**Finding the thickness of a film with (001) faces that gives MgO (rock salt) a chosen minimum direct gap**

The aim is to find the thickness of a film with (001) faces at which MgO (rock salt) has a minimum direct gap of 3.559 eV, within 0.020 eV. The runs were made with PBE in FLEUR MaX-R8.1. Only the settings 4.2, 8.5, 12.7 and 17 Å are available for runs.

A first run is made at 12.7 Å. It gives 3.659 eV. With the result too high and only one point so far, a second run at 17 Å is needed. It yields 3.694 eV. The result moved further from the target, so the next setting is 8.5 Å, on the other side. It gives 3.568 eV. This is within the tolerance of the target, so the search ends after three runs.